Calculations with PBEsol in the unnamed code are used to find a suitable biaxial strain in the (0001) plane for CdSnO3 (R32). The target is a band gap of 0.373 eV. The tolerance is 0.020 eV. Calculations are restricted to the settings -3, -1.5, 0, +1.5 and +3 %.

Run one uses 0 %. It yields 0.491 eV. The value is too high. One run is not enough to know which way to go. A second run at +3 % provides this. It gives 0.316 eV. Fitting a straight line to the last two runs gives an estimate of +2.0 %. The run is made at +1.5 %, the nearest available setting. The result is 0.417 eV. For +1.5 % and +3 %, the two results lie on opposite sides of 0.373 eV. These settings are neighbours, so no setting in between can be tried. Neither result is within the tolerance. The closer one is 0.417 eV, from +1.5 %. Linear interpolation gives an estimate of about +2.2 %.